**Selecting from crystals that contain phosphorus by maximum zone-centre phonon frequency without LO shift**

Which of 10 crystals that contain phosphorus has a maximum zone-centre phonon frequency without LO shift of 313.80 cm⁻¹? A deviation of up to 20.00 cm⁻¹ is accepted. The maximum zone-centre phonon frequency without LO shift is computed with SevenNet-0 in SevenNet, for one crystal after another. Earlier calculations provide the starting data. The table lists the volume per atom for each candidate.

| candidate | volume per atom (Å³) |
|---|---|
| TaMnMoP3 (R3) | 13.82 |
| LiIr6P4 (P-6m2) | 14.36 |
| Al7Sb2As2P3 (R3m) | 23.85 |
| Li2NbPO6 (R3) | 9.99 |
| LaCrPO (P4/nmm) | 17.17 |
| Al3As2P (Imm2) | 22.57 |
| In5As2P3 (I-4m2) | 27.49 |
| Ca3SbPO8 (R3m) | 13.55 |
| In5AsP4 (Imm2) | 26.91 |
| ScAlAsP (Pmm2) | 24.74 |

Earlier results for crystals that contain phosphorus show that those with a larger volume per atom mostly have a lower maximum zone-centre phonon frequency without LO shift. This guides the choice of candidates.

The first calculation is for LaCrPO. The maximum zone-centre phonon frequency without LO shift is 413.63 cm⁻¹.

The result lies above the target. The search moves to a larger volume per atom. The next candidate is Al7Sb2As2P3, with 23.85 Å³. It yields 417.26 cm⁻¹.

For Al7Sb2As2P3, the value went the wrong way. The volume per atom alone does not determine the result. The search goes on. Since the value is too high, the next crystal needs a larger volume per atom. In5AsP4 has a volume per atom of 26.91 Å³. Its calculated value is 326.38 cm⁻¹.

Its result matches the target of 313.80 cm⁻¹ within the tolerance. This crystal is the one sought.